**Adjusting the pressure to set the band gap of W3MoS8 (P-6m2)**

The task here is to find the pressure at which the band gap of W3MoS8 (P-6m2) comes to 0.433 eV, within 0.020 eV. We answer it by calculation with PBE+D3(BJ) in GPAW. Calculations are available only at the following settings: 0, 2, 4 and 8 GPa.

A first calculation at 0 GPa yields 0.812 eV. The first run used a setting at one end of the available range, and its value came out too high. Only the settings on one side of it therefore remain, and the next is 2 GPa, which gives 0.685 eV. The last step went the right way but not far enough, so the next run is made further on, at 4 GPa. It gives 0.586 eV. By a linear estimate from the two latest runs the target lies at about 7.1 GPa, so the next run is made at 8 GPa, the nearest setting available. It gives 0.424 eV. With this result inside the tolerance, the search is complete. It took four runs.

All runs discussed so far are collected in the following table, in the order in which they were carried out.

```
pressure (GPa)  band gap (eV)
0                       0.812
2                       0.685
4                       0.586
8                       0.424
```